### Selecting from crystals that contain oxygen by their volumes per atom

Which of 10 crystals that contain oxygen has a volume per atom of 14.4 Å³, within 0.1 Å³? To answer this, PBE+U calculations are run in VASP on one candidate after another. For all candidates the mean atomic mass is available in advance, as shown below.

```
candidate    structure  mean atomic mass (u)
KLi2MnO3          Cmcm                  22.3
NaTi4Co3O12       Immm                  29.2
VSbO2F2           C2/c                  40.4
MnNiPb2O5         Ima2                  67.6
Ni2Te3O8          C2/c                  48.3
LiFeAgO2          C2/c                  40.5
ScMn3ZnO8       P6_3mc                  31.0
MnZnSnO4          Pnma                  43.3
Mn2TlO4           Pnma                  54.0
KBa4V3O12        Im-3m                  46.7
```

Earlier results for crystals that contain oxygen indicate that a higher mean atomic mass mostly goes together with a larger volume per atom. The choice of candidates was based on this.

For NaTi4Co3O12, the first candidate, the volume per atom is 10.4 Å³. The value falls short of the target, and the search therefore moves to a higher mean atomic mass. For MnNiPb2O5, with a mean atomic mass of 67.6 u, the result is 14.3 Å³. This value meets the target within the tolerance, so this crystal is the one being looked for.